The task is to find, among 11 crystals of four elements, one whose elastic constant C44 equals 193 GPa within 6 GPa. Calculations with PET-OMAD-S in UPET 0.3.1 are done one candidate at a time.

For each candidate, the volume per atom has already been calculated. We collect these values here.

| candidate | volume per atom (Å³) |
|---|---|
| Al3Ga2In2As7 (I-4m2) | 24.3 |
| HfInIrRu (F-43m) | 16.4 |
| Hf2Ti2C3N (R-3m) | 10.9 |
| CuRh2N2Cl2 (R3m) | 13.7 |
| Cu3Au3Sn5Bi (P3m1) | 20.8 |
| LiGaAuPt (F-43m) | 14.9 |
| HfGeSnC (P3m1) | 19.2 |
| Ga3InB2P6 (P-4m2) | 17.6 |
| Zr3Hf3Al6C10 (P3m1) | 11.9 |
| BaHfAg2Sb4 (P4mm) | 25.2 |
| CaMgGe2O6 (R-3) | 12.3 |

We draw on earlier results for crystals of four elements. In these, a larger volume per atom usually comes with a lower elastic constant C44. The search is guided accordingly.

We begin with LiGaAuPt. The result is 40 GPa. The value is too low. A smaller volume per atom is called for, so Hf2Ti2C3N comes next (10.9 Å³). The result is 193 GPa. The result matches the target of 193 GPa. This crystal is the one sought.